The question here is at which biaxial strain in the (111) plane the mean nearest-neighbour distance of SiSn (zinc blende) reaches 2.572 Å, within 0.001 Å. We answer it with SCAN0 calculations in VASP 6.6.1. The set of settings that can be run is fixed to -0.75, 0, +0.75 and +1.5 %.

We start at +1.5 % and get 2.587 Å.

Running 0 % next gives 2.585 Å. This setting was chosen because the value was too high and stretching a crystal usually moves its atoms apart.

That moved in the right direction, though not far enough. The next run is at -0.75 %, further on, and gives 2.572 Å.

That is close enough to 2.572 Å, and the search ends after three runs.